This search covers 9 crystals of three elements. The target effective hole mass is 0.380 mₑ, with a tolerance of 0.050 mₑ. One candidate at a time is calculated with PBE, using FLEUR. Before these calculations, the structures were relaxed with another method. That method was PBEsol.

Earlier calculations give the minimum direct gap of each candidate. The table lists them.

| candidate | structure | minimum direct gap (eV) |
|---|---|---|
| BeHgS2 | R3m | 0.911 |
| LaLuO3 | P6_3/mmc | 3.320 |
| SrTiO3 | cubic perovskite | 2.235 |
| HfTiO4 | R-3m | 1.847 |
| GaAlN2 | P-4m2 | 2.854 |
| FePI | Pmn2_1 | 0.726 |
| TlSbI4 | Cmmm | 0.677 |
| Cd4TeS3 | P-43m | 0.751 |
| LiBiO3 | C2/m | 1.279 |

Among crystals of three elements, a larger minimum direct gap mostly goes with a larger effective hole mass. Earlier results show this. We use it to choose the next candidate. First, LaLuO3 is calculated. Its effective hole mass is 2.600 mₑ. This is above the target. A smaller minimum direct gap should help. TlSbI4 has a minimum direct gap of 0.677 eV, and its result is 0.342 mₑ. The result lies within the tolerance. So this is the crystal sought.